For LiInTe2 (P3m1), the question is which biaxial strain in the (0001) plane yields a volume per atom of 32.31 Å³, within 0.04 Å³. The answer is sought through PBEsol calculations performed with ABINIT. Only the settings 0, +0.75, +1.5 and +2.25 % are accessible to the calculations.

The search begins at +2.25 %, which gives 32.87 Å³.

At this stage the result is too high. It is known that stretching a crystal usually gives it more volume. The search therefore moves to +1.5 %, where the value is 32.58 Å³.

On a linear estimate from the last two runs, about +0.80 % is required. The run at +0.75 %, closest to this, gives 32.29 Å³.

This meets the target within the tolerance. The search concludes after three runs.

The runs described above are collected in the table that follows, ordered as they were performed.

| strain (%) | volume per atom (Å³) |
|---|---|
| 2.25 | 32.87 |
| 1.5 | 32.58 |
| 0.75 | 32.29 |